This search looks for a crystal with an ionisation energy of 8.28 eV, within 0.10 eV, among 11 films that contain germanium. Each candidate in turn gets an LDA calculation in VASP 6.6.1. All calculations use structures relaxed beforehand with r2SCAN.

Earlier calculations provide the following values of the band gap for the candidates.

```
candidate        crystal structure             film  band gap (eV)
Ge2Sb2Te5(010)                  Cm           12.0 Å            0.5
Si3Ge4C(11-20)                P3m1            3.7 Å            0.7
CdGeAs2(110)                 I-42d            4.2 Å            0.9
Sc2GeTe4(100)                I-4m2            5.8 Å            0.7
CuGeAsSe(11-20)                R3m            7.9 Å            0.3
SiGe2(101)                I4_1/amd  7.7 Å, H-capped            1.2
TiGeO4(100)                P-42_1m            4.6 Å            3.0
Al2SiGeO7(010)                  Cm           11.8 Å            2.9
Ge2BiSbTe5(010)                 Cm           12.1 Å            0.6
SiGe3(11-20)                   R3m  7.9 Å, H-capped            1.1
GeSn(100)                     Pmna  8.6 Å, H-capped            0.5
```

Earlier results for films that contain germanium show that those with a larger band gap mostly have a higher ionisation energy. This guides the choice of the next candidate. The search begins with Ge2BiSbTe5(010). Its ionisation energy comes out at 4.87 eV. To bring the result up toward the target, we choose a larger band gap: Al2SiGeO7(010) with 2.9 eV, giving 7.35 eV. Too low, so we turn to TiGeO4(100), whose band gap of 3.0 eV is larger. It gives 8.44 eV. The search closes without a result after three runs. To reach 8.28 eV, the crystal needs band gap between 2.9 eV and 3.0 eV, according to the results so far and the search rule. The untried candidates all fall outside that range. Of the computed crystals, TiGeO4(100) gives the closest value, 8.44 eV.